**Searching among point defects in crystals that contain tin for a given maximum gap near the Fermi level**

Which of 10 point defects in crystals that contain tin reaches a maximum gap near the Fermi level of 1.9 eV, within 0.1 eV? To answer this, the maximum gap near the Fermi level is calculated with GFN1-xTB in tblite 0.8.0, one candidate after another.

For each of the candidates, the distance to the site's neighbours is known from previous calculations, as summarised in the table that follows.

| candidate | crystal structure | defect | mean distance to neighbours (Å) |
|---|---|---|---|
| Si4SnC5 | R3m | In-doped, cell of 40 atoms | 2.171 |
| Si3SnC4 | P-43m | Bi-doped, cell of 64 atoms | 2.164 |
| Si5SnN8 | Pm | 12.5% O | 1.683 |
| Si4Ge5Sn | Imm2 | P-doped, cell of 30 atoms | 2.405 |
| Si3Ge6Sn | Cm | As-doped, cell of 30 atoms | 2.500 |
| Si5SnC6 | Cm | Ge-doped, cell of 24 atoms | 2.000 |
| Si11Sn | Cm | As-doped, cell of 36 atoms | 2.566 |
| Si7SnC8 | F-43m | 3.12% As | 2.267 |
| Si7Ge8Sn | Cm | Al-doped, cell of 32 atoms | 2.490 |
| Si5Ge6Sn | C2 | Ga-doped, cell of 48 atoms | 2.545 |

Among point defects in crystals that contain tin, a larger distance to the site's neighbours has mostly gone together with a smaller maximum gap near the Fermi level in earlier results, which provides a guide for the search.

1. The search begins with Ga-doped Si5Ge6Sn, whose maximum gap near the Fermi level comes out as 0.3 eV.
2. The result is too low, so a candidate with a smaller distance to the site's neighbours is needed, and Ge-doped Si5SnC6, at 2.000 Å, gives 1.7 eV.
3. This falls short of the target, and the search therefore turns to a crystal with a smaller distance to the site's neighbours, namely Si5SnN8 with 12.5% O (1.683 Å). Its result is 1.8 eV.

Si5SnN8 with 12.5% O meets the target with 1.8 eV, and the search ends after three runs.